Matching a target minimum direct gap within crystals that contain hafnium

I look for a minimum direct gap of 2.08 eV, within 0.04 eV, among 14 crystals that contain hafnium. Each candidate is calculated separately with GFN1-xTB in tblite. The mean nearest-neighbour distance of every candidate is already known from earlier calculations. I list them here.

| candidate | structure | mean nearest-neighbour distance (Å) |
|---|---|---|
| Zr3HfSe8 | P-43m | 2.679 |
| HfSi4C5 | R3m | 1.952 |
| HfSi5N8 | I-4 | 1.776 |
| ZrHfSi4N8 | Pm | 1.788 |
| Zr3HfSe8 | I-42m | 2.629 |
| HfSi2N4 | P2_1/m | 1.791 |
| HfSi7C8 | P3m1 | 1.949 |
| HfSi3C4 | Amm2 | 1.953 |
| HfSi2N4 | R3m | 1.896 |
| HfSi4PbN8 | Pm | 1.790 |
| Zr3HfS8 | I-42m | 2.525 |
| HfSi2N4 | Imma | 1.868 |
| HfW3S8 | P-6m2 | 2.446 |
| Zr3HfS8 | P-42m | 2.525 |

My choice follows earlier results for crystals that contain hafnium, in which the minimum direct gap is mostly smaller where the mean nearest-neighbour distance is larger.

HfSi4PbN8 comes first. It gives 1.36 eV.

Too low a result was obtained, and the next candidate, HfSi5N8, was picked for its smaller mean nearest-neighbour distance of 1.776 Å. Its result is 2.09 eV.

This crystal meets the target. Done after two runs.